Here the question is which of 8 crystals of four elements gives a volume per atom of 10.2 Å³. A deviation of 0.5 Å³ is allowed. The volume per atom is calculated candidate by candidate, using r2SCAN in VASP. The table lists the mean atomic mass of each candidate. These values are already known.

| candidate | structure | mean atomic mass (u) |
|---|---|---|
| SiGeSn2O8 | Imm2 | 38.8 |
| InAu3BiSb | Cmmm | 172.7 |
| Ga4In2SbAs5 | P3m1 | 83.7 |
| InCuNF | P3m1 | 52.8 |
| La3Y3Ta2O14 | C2 | 57.7 |
| KNaTa2O6 | P4/mmm | 52.0 |
| Ga2In2SbP3 | Amm2 | 73.0 |
| TiNbMo2Si8 | Pm | 46.4 |

The choice is guided by earlier results. In crystals of four elements, the mean atomic mass and the volume per atom mostly rise together. A higher mean atomic mass points to a larger volume per atom. La3Y3Ta2O14 is calculated first. The result is 14.3 Å³. The value is too high. The next crystal, SiGeSn2O8, has a lower mean atomic mass: 38.8 u. It gives 10.4 Å³. That is close enough to 10.2 Å³. So this crystal is the answer. It took two runs.